Which of the 11 crystals that contain zinc reaches an effective electron mass of 0.363 mₑ, within 0.010 mₑ, follows from calculations with LDA in CP2K 2026.2, run for one candidate at a time.

Each candidate already has a calculated band gap from earlier work, listed here:

| candidate | structure | band gap (eV) |
|---|---|---|
| Na2ZnSnO4 | P-1 | 2.0 |
| Mg2ZnCl6 | C2/m | 4.4 |
| ZnCd2F6 | Immm | 2.8 |
| ZnCuAgGeS4 | I-4 | 0.4 |
| ZnCd4Se2S3 | Imm2 | 0.6 |
| ZnCd3Te4 | Cm | 0.7 |
| Zn6Te5Se | P3m1 | 0.7 |
| MgZn2CdSe2S2 | Cm | 1.4 |
| ZnS | zinc blende | 2.1 |
| ZnAlInO4 | R3m | 1.9 |
| Zn2SiGeAs4 | Pc | 0.6 |

Earlier results for crystals that contain zinc show that those with a larger band gap mostly have a larger effective electron mass. This guides the choice of candidates.

The first result, for ZnAlInO4, is 0.264 mₑ. Too low. A candidate with a larger band gap follows, namely ZnCd2F6 at 2.8 eV, and yields 0.365 mₑ. The search ends here, after two runs, with this crystal as the answer.